Question: which of 11 crystals that contain nitrogen has a band gap of 1.8 eV, within 0.1 eV? The band gap is calculated with LDA in GPAW, one candidate at a time. Relaxation of the structures was done first, with PBE. For all candidates, the mean atomic mass is already available:

```
candidate   structure  mean atomic mass (u)
ScGa5N6            Cm                    40
TaNb3N4          Pmm2                    64
Al2GaBN4         Aem2                    24
Sc2Ga3InN6         Cm                    41
Ga3PN2           Imm2                    45
GaAlN2           P3m1                    31
ScAl2InN4        P2/m                    34
Ti8Al2C3N3       P3m1                    32
TaVN2             P-6                    65
ZnGeN2           P3m1                    42
Si2GeN4        P2_1/m                    26
```

In earlier results for crystals that contain nitrogen, mean atomic masses and band gaps mostly move in opposite directions. A higher mean atomic mass thus suggests a smaller band gap.

Si2GeN4 is calculated first and gives 3.5 eV. The result is above the target. A higher mean atomic mass is needed, so ZnGeN2 (42 u) comes next and gives 0.0 eV. A straight line through the last two results puts the target at a mean atomic mass of about 34 u. Of those left, ScAl2InN4 (34 u) is nearest and gives 1.8 eV. That is the crystal we were looking for, found after three runs.